For SiC (P6_3mc), the aim is to find the shear strain between [1-100] and [11-20] at which the band gap comes to 2.83 eV, within 0.02 eV, using TASK calculations in VASP 6.6.1. Before these calculations, all structures were relaxed with HSE06. Within this work, runs are possible at 0, +1.5, +3 and +4.5 % and at no other settings.

Starting at 0 %, the calculation gives 2.95 eV. A value that is too high at an end of the range leaves just one direction to go. So the search moves to +1.5 %. This run gives 2.82 eV. With this value inside the tolerance, the search is complete after two runs. An interpolation between the runs puts exactly 2.83 eV at about +1.38 %.